### On the strain along [1-100] under uniaxial stress required for a given longitudinal speed of sound of AlBN2 (P3m1)

I searched for the strain along [1-100] under uniaxial stress that gives AlBN2 (P3m1) a longitudinal speed of sound of 11.66 km/s, accepting a deviation of 0.01 km/s. All runs used PBEsol with Quantum ESPRESSO. Please keep in mind that only -2.25, -1.5, -0.75 and 0 % can be computed. Intermediate settings are not accessible.

At -1.5 %, the calculation gives 11.63 km/s. The value is below the target. Since one point does not indicate the direction, I tried -0.75 % next, which gave 11.60 km/s. Linearly, the target would be reached at about -2.25 %. The nearest setting available is -2.25 %, and it yields 11.66 km/s. This agrees with 11.66 km/s within the tolerance, so no further runs are needed.